At what biaxial strain in the (0001) plane is the volume per atom of SiC5 (P3m1) equal to 7.496 Å³, within 0.020 Å³? PBEsol calculations in SIESTA give the answer. The available settings are -1.5, -0.75, 0, +0.75 and +1.5 %, and no others can be run.

At 0 % the result is 7.309 Å³.

The value so far is too low. Since stretching a crystal usually gives it more volume, the next setting is +1.5 %. It gives 7.508 Å³. That result is close enough to 7.496 Å³. The search stops after two runs.